**Searching crystals that contain gallium for a chosen elastic constant C33**

We want to find, among 11 crystals that contain gallium, a crystal whose elastic constant C33 is 78.6 GPa, allowing 10.0 GPa. The elastic constant C33 is calculated for one candidate after another with PET-OMAD-S in UPET.

From earlier calculations we already know the formation energy of every candidate. They are collected here.

```
candidate	structure	formation energy (eV/atom)
Mg6GaSb	P-6m2	-0.12
Ga2InBiAs2	P3m1	-0.12
Ga2InBiP2	P3m1	-0.13
Y6GaPbB2	P4/mmm	-0.36
AlGa7Sb2As6	R3	-0.16
Ga4In3N7	R3m	-0.28
Ga6InSb7	R3m	-0.11
Ga5BP2N4	P3m1	-0.41
AlGa2SbAs2	I-4m2	-0.27
Nb3V3GaGe	R3	-0.24
GaSn2N	P6_3/mmc	0.26
```

Earlier results for crystals that contain gallium show that those with a higher formation energy mostly have a lower elastic constant C33, and this guides the choice.

For Ga5BP2N4, the first candidate, the elastic constant C33 is 334.1 GPa. Since the value is too high, we pick a candidate with a higher formation energy. That is Ga6InSb7, at −0.11 eV/atom, which yields 91.3 GPa. We are above the target, so we move to a higher formation energy and take GaSn2N (0.26 eV/atom). The result is 72.6 GPa. So this is the crystal in question, and no further candidates need to be checked.